Among 13 crystals that contain zinc, we look for one with a minimum optical phonon frequency of 64.90 cm⁻¹, to within 2.00 cm⁻¹. Candidates are calculated one after another with SevenNet-l3i5 in SevenNet.

From earlier calculations, the candidates have the following bulk moduli:

\begin{tabular}{lrr}
\hline
candidate & structure & bulk modulus (GPa) \\
\hline
ZnSnO3 & Cm & 92.1 \\
Mg3Zn3W2N8 & Pm & 120.7 \\
Zn7Te2Se2S3 & Imm2 & 57.2 \\
Zn2CdNiO4 & Cm & 95.2 \\
CaZnCd2O4 & P3m1 & 93.7 \\
ZnAl6SnN8 & Pm & 178.0 \\
MgZn7Te8 & Pm & 42.7 \\
Mg2ZnCdO4 & R3m & 150.2 \\
CaZnCdO3 & P3m1 & 92.8 \\
MgZn3SnO6 & R3m & 129.1 \\
ZnNiB & Pmn2\_1 & 184.1 \\
Zn3Sn2PbP6 & P-4m2 & 59.4 \\
ZnCdO2 & P3m1 & 109.8 \\
\hline
\end{tabular}

Guide for the search: in earlier results for crystals that contain zinc, a higher bulk modulus mostly came with a higher minimum optical phonon frequency.

We start with ZnNiB and obtain 95.24 cm⁻¹. The result is too high. With a lower bulk modulus of 150.2 GPa, Mg2ZnCdO4 is next and gives 90.62 cm⁻¹. This is too high, so the next candidate has a lower bulk modulus: Mg3Zn3W2N8, at 120.7 GPa. It gives 95.07 cm⁻¹. The result for Mg3Zn3W2N8 moved away from the target, against the rule of thumb. So the bulk modulus is not all that counts, and the search goes on. We need a lower value, so we move to a lower bulk modulus. ZnSnO3 has 92.1 GPa and gives 64.64 cm⁻¹. This is the crystal sought. It was found after four runs.